## Finding a crystal with a target longitudinal speed of sound among crystals of space group C2

The task is to pick out, from 9 crystals of space group C2, one that has a longitudinal speed of sound of 3.4 km/s within 0.1 km/s. We calculate the longitudinal speed of sound for a single candidate at a time with MACE-MPA-0, run in MACE. The volume per atom of each candidate is already known from earlier calculations, and the table below lists it.

<table>
<tr><th>candidate</th><th>volume per atom (Å³)</th></tr>
<tr><td>LuYTa2O8</td><td>12.325</td></tr>
<tr><td>AuPdSn6Bi2</td><td>26.599</td></tr>
<tr><td>Fe6CoNiB8</td><td>7.792</td></tr>
<tr><td>AlAgAs2P2</td><td>21.607</td></tr>
<tr><td>NiCu4Sn</td><td>13.332</td></tr>
<tr><td>Ge2CO6</td><td>11.737</td></tr>
<tr><td>MgZn3Si4O12</td><td>11.625</td></tr>
<tr><td>LuYSi2O7</td><td>13.062</td></tr>
<tr><td>Al2Ga3InSb4As2</td><td>23.151</td></tr>
</table>

For crystals of space group C2, earlier results suggest that a larger volume per atom usually goes together with a lower longitudinal speed of sound. This gives us a useful hint about which candidate to try next. Our first choice is AlAgAs2P2. Its longitudinal speed of sound turns out to be 3.7 km/s. This is too high, so we next try a crystal with a larger volume per atom: Al2Ga3InSb4As2, whose volume per atom is 23.151 Å³. It gives 3.4 km/s. So this is the crystal we were looking for, with a result close enough to 3.4 km/s. The search took two runs.